## Searching among crystals that contain sulfur for a set value of minimum direct gap

Among 9 crystals that contain sulfur, which one has a minimum direct gap of 0.48 eV? The tolerance is 0.08 eV. Candidates are calculated one after another with PBE+U in SIESTA. The volume per atom of each candidate is known from earlier calculations. The values are listed below.

| candidate | volume per atom (Å³) |
|---|---|
| Na2H2SO (Pm) | 15.0 |
| ZrHf2TiS8 (I-4) | 20.6 |
| Mg2CrSO8 (Amm2) | 12.2 |
| Ge2SnS2O4 (P1) | 18.3 |
| WSO6 (P4mm) | 12.9 |
| ZrGe2S2O4 (P1) | 18.1 |
| TiGe2S2O4 (P1) | 18.2 |
| Li2H2SO (Pm) | 11.4 |
| Ta3VS10 (Amm2) | 28.2 |

Among crystals that contain sulfur, a larger volume per atom mostly goes with a smaller minimum direct gap. The search uses this rule to choose the next candidate.

The first candidate is ZrGe2S2O4. Its minimum direct gap comes out as 2.10 eV. The value is above the target. The next candidate needs a larger volume per atom. Ta3VS10 has 28.2 Å³ and gives 0.53 eV. This is the crystal that was looked for. No further candidates need to be checked.